Using MACE with MACE-MPA-0, we searched for the share of Zn replaced by Mg that brought the lattice parameter b of Zn6TeSe3S2 (Pm) to 4.1956 Å, within a tolerance of 0.0090 Å. Only the settings 0, 16.7, 50, 83.3 and 100 % were available for the calculations.

The starting point was 16.7 %, with a result of 4.0771 Å. As the value lay below the target and its dependence on the setting was not yet known, a second point at 83.3 % was calculated. It gave 4.1965 Å. With this value within the tolerance, the search ended. Interpolated between the runs, the value of 4.1956 Å corresponded to a setting of about 82.8 %.